Consider VWSe2S2 (P3m1). Calculations with PBE+D3(BJ) in GPAW are used to find the biaxial strain in the (0001) plane at which its volume per atom equals 17.65 Å³, to within 0.06 Å³. In this exercise the calculations can be carried out only at the settings -2, -1, 0, +1 and +2 %, so the answer must be chosen from among these values.

Our first run is made at 0 %, and it gives 18.24 Å³. So far the value is too high. Since stretching a crystal usually gives it more volume, the next setting should lie on the side that corrects this, and we therefore try -2 %, which gives 17.66 Å³. This is within the tolerance of the target, so the search ends here.